Take SiGe (Pmma). We change its thickness of a hydrogen-capped film with (100) faces until the ionisation energy is 4.688 eV, within 0.030 eV. The calculations are PBEsol, done in CP2K 2026.2. The catch is that runs exist for 3.9, 5.9, 7.9 and 9.8 Å and for nothing in between.

The first run is at 5.9 Å. It gives 4.404 eV. We are below the target. To learn which way to move, we run at 9.8 Å. The result is 4.190 eV. That step went the wrong way. So we go to the other side, to 3.9 Å. It gives 4.707 eV. That result falls inside the tolerance. The search ends here, with three runs in total.